Strain along [001] under uniaxial stress and the density of PbSe (rock salt)

In this example, runs with PBEsol in Quantum ESPRESSO are made at different settings of strain along [001] under uniaxial stress until the density of PbSe (rock salt) lies within 0.020 g/cm³ of 8.095 g/cm³. Calculations are available only at the following settings: 0, +1.5, +3 and +4.5 %.

Starting at 0 %, the calculation gives 8.388 g/cm³. So far the value is too high. It is known that stretching a crystal usually lowers its density. The search therefore moves to +3 %, with the result 8.181 g/cm³.

A straight line through the last two points puts the target near +4.2 %. We run at +4.5 %, the nearest available setting, and obtain 8.082 g/cm³. The target is reached within the tolerance after three runs, and the search ends here.